Which of 13 antimony-doped crystals has a change in volume per atom of 3.36 %, to within 0.10 %? To answer this, candidates are calculated one after another with r2SCAN, using GPAW 26.7.0.

For each candidate, the distance to the site's neighbours has been determined in earlier calculations. These values are as follows.

| candidate | crystal structure | defect | mean distance to neighbours (Å) |
|---|---|---|---|
| ZrSnSe2S2 | Cc | Sb-doped, cell of 24 atoms | 2.677 |
| Si3Ge2 | R-3m | Sb-doped, cell of 30 atoms | 2.598 |
| Al2GaAs3 | P3m1 | Sb-doped, cell of 24 atoms | 2.588 |
| HfGe5N8 | I-4 | Sb-doped, cell of 28 atoms | 2.125 |
| SiGe6Sn | P3m1 | Sb-doped, cell of 32 atoms | 2.633 |
| GeTe | R3m | Sb-doped, cell of 32 atoms | 3.110 |
| Ge | P6_3/mmc | Sb-doped, cell of 32 atoms | 2.638 |
| Cd2TeSe | P3m1 | Sb-doped, cell of 36 atoms | 2.761 |
| In5As4P | R3m | Sb-doped, cell of 30 atoms | 2.771 |
| Si3GeSnC3 | P3m1 | Sb-doped, cell of 32 atoms | 2.660 |
| LiHS | Pmc2_1 | Sb-doped, cell of 24 atoms | 1.700 |
| Si3Ge3N8 | C2 | Sb-doped, cell of 28 atoms | 2.073 |
| ZnCd2S3 | P3m1 | Sb-doped, cell of 24 atoms | 2.724 |

Earlier results for antimony-doped crystals show that those with a larger distance to the site's neighbours mostly have a smaller change in volume per atom, and this guides the choice of candidates.

1. The search started from Sb-doped ZnCd2S3, for which the calculated change in volume per atom is 2.46 %.
2. The result lies below the target. Accordingly, Sb-doped Al2GaAs3 was selected, whose distance to the site's neighbours of 2.588 Å is smaller. Its calculation yielded 2.00 %.
3. The result for Sb-doped Al2GaAs3 did not follow the rule of thumb and moved away from the target. The distance to the site's neighbours is therefore not the sole determinant, and the search continues. Since the value falls short of the target, the next candidate was chosen with a smaller distance to the site's neighbours. This is Sb-doped HfGe5N8, at 2.125 Å, and the result was 2.90 %.
4. As the value is too low, the search moved to a smaller distance to the site's neighbours, taking Sb-doped Si3Ge3N8 (2.073 Å). The outcome was 3.39 %.

This crystal is therefore the one sought, and the search is concluded after four runs.